## Matching a target density within crystals of space group Pmmm

Problem: from 10 crystals of space group Pmmm, find a crystal with a density of 9.397 g/cm³ (tolerance 0.500 g/cm³). The density is computed with PBE in the unnamed plane-wave code for one candidate at a time.

The mean atomic mass of each candidate is known beforehand. The values are:

```
candidate   mean atomic mass (u)
Zr2HfNbSi4                  70.8
Ti4Al3Ga                    42.8
MnCdTe2                    105.6
Zn4Ni2PdPt                  85.1
ZrHfSi2O8                   37.8
NiPdW2                     133.2
SiSn3S8                     53.4
BaMgGa4                     73.4
KLiPdBr4                    67.4
CoNiW2                     121.3
```

The choice is guided by a trend seen in earlier results for crystals of space group Pmmm: where the mean atomic mass is higher, the density is mostly higher.

The calculation for Ti4Al3Ga, the first candidate, gives a density of 4.410 g/cm³. The value is too low. Moving to a higher mean atomic mass, we calculate Zn4Ni2PdPt, whose mean atomic mass is 85.1 u, and obtain 10.581 g/cm³. The last two points, taken on a straight line, give about 77.0 u as the mean atomic mass for the target. The nearest remaining crystal is BaMgGa4, at 73.4 u, and it yields 4.839 g/cm³. The search ends here without a result. According to the results so far and the rule that guided the search, the mean atomic mass of the wanted crystal should lie in the interval from 73.4 u to 85.1 u. No untried candidate has a mean atomic mass in that interval. The closest value, 10.581 g/cm³, belongs to Zn4Ni2PdPt.